The aim was to find which of 12 crystals that contain silicon had a mean nearest-neighbour distance of 2.977 Å, within 0.040 Å. The mean nearest-neighbour distance was calculated for one candidate at a time with PW91 in ABINIT.

For all candidates the mean atomic mass was known in advance:

| candidate | mean atomic mass (u) |
|---|---|
| SiO2 (P3_221) | 20 |
| MoSiC2 (R3m) | 37 |
| BaSi (Cmcm) | 83 |
| Si4GeC3 (P6_3mc) | 28 |
| TiMoSi2 (P-6m2) | 50 |
| WSiC2 (R3m) | 59 |
| TiWSi2 (P-6m2) | 72 |
| SrSi (Cmcm) | 58 |
| Si3Sn5 (P-43m) | 85 |
| SiGe (zinc blende) | 50 |
| SiO2 (fluorite) | 20 |
| SiO2 (rutile) | 20 |

The choice was guided by earlier results for crystals that contain silicon, in which a higher mean atomic mass mostly went with a larger mean nearest-neighbour distance. First, MoSiC2 was calculated: 1.935 Å. Being too low, the result pointed to a higher mean atomic mass. BaSi (83 u) was calculated next and gave 2.953 Å. The crystal sought had been found, after two runs.